**Searching crystals that contain tin for a given elastic constant C33**

We want to find, among 16 crystals that contain tin, a crystal with an elastic constant C33 of 260.1 GPa, allowing 10.0 GPa either way. The elastic constant C33 is calculated one candidate after another with MACE-MPA-0 in MACE 0.3.16. The table below lists, for each candidate, the volume per atom obtained in earlier calculations.

```
candidate   structure  volume per atom (Å³)
Sn3Te2S         P-3m1                30.013
Si3Ge2Sn         P3m1                23.526
Ni6PtSn        P4/mmm                12.565
V3Fe3Sn2        P-6m2                14.808
Si5SnPbC5        P3m1                14.292
SiSn3O8           R-3                10.363
Ta3SnSe6     P6_3/mcm                24.234
Li2SnPb        P4/mmm                21.845
Ag3Au3Sn2       P-6m2                19.595
Zn4SiSnO8         I-4                12.888
Mn2AlGaSn2       P4mm                17.837
LaIn2Sn        P4/mmm                27.544
NiCuAgSn          R3m                15.633
SnO2         P4_2/mnm                12.534
CrSn2          P6_422                21.963
Li2CdSi2Sn        R3m                20.408
```

For crystals that contain tin, earlier results indicate that volume per atom and elastic constant C33 mostly run against each other. A larger volume per atom tends to mean a smaller value of elastic constant C33, and we let this steer the search.

1. Beginning with Si5SnPbC5, we find 127.7 GPa.
2. This is too low, so we turn to a crystal with a smaller volume per atom: SiSn3O8, whose volume per atom is 10.363 Å³. It gives 440.3 GPa.
3. If the last two results are joined by a straight line, the target falls at a volume per atom of about 12.628 Å³. The remaining candidate closest to this is Ni6PtSn, with 12.565 Å³, and we find 256.3 GPa.

The result meets the condition, so this is the crystal sought, found after three runs.